The density of Nb4As3P (C2) as we varied the biaxial strain in the (010) plane

The question was at which biaxial strain in the (010) plane the density of Nb4As3P (C2) would reach 7.637 g/cm³, within 0.010 g/cm³, and we answered it with PET-MAD-S 1.6+D3(BJ) calculations in UPET. Only the settings -1.6, -0.8, 0, +0.8 and +1.6 % are admissible for the calculations.

Our first try was at +1.6 %, which came out at 7.600 g/cm³. Since stretching a crystal usually lowers its density, and our value was too low, we went to 0 % next. It came out at 7.725 g/cm³. The linear estimate from the last two runs put the target at about +1.13 %, so we went to +0.8 %, the nearest available setting. That gave 7.666 g/cm³. In the end no setting worked. The target of 7.637 g/cm³ lay between the results for +0.8 % and +1.6 %, which were neighbours, but neither result fell within the tolerance. The closer one was +0.8 %, with 7.666 g/cm³. A straight line between the two results reached the target at about +1.15 %.

The runs we described are gathered here in the order in which we carried them out.

| strain (%) | density (g/cm³) |
|---|---|
| 1.6 | 7.600 |
| 0 | 7.725 |
| 0.8 | 7.666 |